The task: find, among 10 crystals of space group I4/mmm, a crystal whose density comes within 0.2 g/cm³ of 1.8 g/cm³. VASP 6.6.1 computes one candidate after the other with PBEsol. The mean atomic mass of every candidate is already known, as the table below lists.

```
candidate   mean atomic mass (u)
Ca2CdN2                     44.1
Sc2AlGaN4                   30.3
Cu2BiPS2                    71.9
Mg                          24.3
Ba2HfSe2S2                  96.5
MnGaNi2                     60.5
CsMn2P2                     60.9
HfAuGe                     149.4
Ca2ZnAs2                    59.1
AlCu2Se2                    62.4
```

In earlier results for crystals of space group I4/mmm, candidates whose mean atomic mass is higher mostly have a density that is higher. This guides which one the search tries. CsMn2P2 goes first, with a density of 5.0 g/cm³. Since the value lies above the target, we choose Mg for its lower mean atomic mass, 24.3 u. Its result is 1.8 g/cm³. With that, the search finds its crystal and ends.